# Searching among crystals that contain bismuth for a crystal with a set elastic constant C33

Using PET-OMat-S in UPET 0.3.1, I calculate the elastic constant C33 of 11 crystals that contain bismuth one at a time until one reaches 83.64 GPa within 2.00 GPa.

I list below the known volume per atom of the candidates, as obtained in earlier calculations.

| candidate | volume per atom (Å³) |
|---|---|
| La2BiSb (R-3m) | 36.0 |
| Al3BiSbP (P3m1) | 27.8 |
| AlIn3BiAs3 (R3m) | 30.4 |
| Ba2NaLiBi2 (P-62m) | 36.3 |
| Mg2CdBi2 (P-3m1) | 29.7 |
| Al2Ga3BiAs4 (R3m) | 25.5 |
| Nd2GaAu2Bi (P-6m2) | 25.1 |
| Al2Ga3Bi2Sb3 (R3m) | 31.5 |
| Al2BiP (R3m) | 26.6 |
| FeRhBiAs (P3m1) | 18.7 |
| AlGa2Bi3 (P6_3mc) | 33.8 |

For crystals that contain bismuth, earlier results link a larger volume per atom to a lower value of elastic constant C33 in most cases. I pick candidates with this in mind. The search begins with La2BiSb. Its elastic constant C33 is 66.60 GPa. Since this falls short, the next candidate should have a smaller volume per atom. I choose Al2Ga3Bi2Sb3, at 31.5 Å³, and get 84.22 GPa. With this crystal the search is complete after two runs.